The target is a lattice parameter c of 13.869 Å for LiNbO3 (R3c), with a tolerance of 0.002 Å. The setting varied is share of Nb replaced by Te, and each point is calculated with PBEsol in the unnamed plane-wave code. The accessible settings are limited to 0, 7.14, 12.5 and 25 %.

The first run, at 7.14 %, gives 13.839 Å. This is too low, and one run does not show which way to go. A second run at 12.5 % gives 13.846 Å.

A straight line through the last two runs reaches the target at about 30.1 %. The nearest available setting is 25 %, which gives 13.869 Å. This meets the target within the tolerance, which ends the search.